This search fixes the biaxial strain in the (0001) plane for which MgZnO2 (R3m) reaches a maximum zone-centre phonon frequency without LO shift of 521 cm⁻¹, give or take 1 cm⁻¹. Calculations: PBE, VASP. The only settings we can calculate are 0, +1, +2 and +3 %.

We begin with 0 %, which yields 528 cm⁻¹. At the extreme setting tried first, the value is too high, so only one direction is open. The next run takes +1 % and returns 521 cm⁻¹. This meets the target of 521 cm⁻¹, so no further runs are needed.